Selecting among crystals of space group R3m by maximum zone-centre phonon frequency without LO shift

The aim was to identify which of 13 crystals of space group R3m had a maximum zone-centre phonon frequency without LO shift of 427 cm⁻¹ within 30 cm⁻¹. Candidates were calculated one after the other with r2SCAN in the unnamed plane-wave code.

Values of the volume per atom from earlier calculations were available for all candidates and are given below.

| candidate | volume per atom (Å³) |
|---|---|
| BaCaTi2O6 | 12.3 |
| GaAl3As4 | 22.9 |
| Zn2CdHgSe4 | 25.9 |
| Mg2Zn3SeS4 | 21.4 |
| Zn2CdHgS4 | 22.5 |
| Cd5Te2Se3 | 31.3 |
| Cd2SbCl | 33.3 |
| GaIn3SbP3 | 26.4 |
| CdZnS2 | 22.4 |
| Zn2CdHgTe4 | 31.9 |
| HgO | 17.3 |
| Al2O3 | 9.0 |
| GaIn6As7 | 27.7 |

For crystals of space group R3m, earlier results indicated that the maximum zone-centre phonon frequency without LO shift was mostly lower when the volume per atom was larger. The choice of candidates followed this trend.

For Cd5Te2Se3, calculated first, the maximum zone-centre phonon frequency without LO shift came out as 194 cm⁻¹.

As the result was too low, GaAl3As4 followed, with a smaller volume per atom of 22.9 Å³. It gave 386 cm⁻¹.

From a straight line through the two latest results, the target was expected near a volume per atom of 21.1 Å³. We therefore calculated Mg2Zn3SeS4, with 21.4 Å³, and obtained 408 cm⁻¹.

The result met the target of 427 cm⁻¹ within the tolerance, and this crystal was taken as the one sought.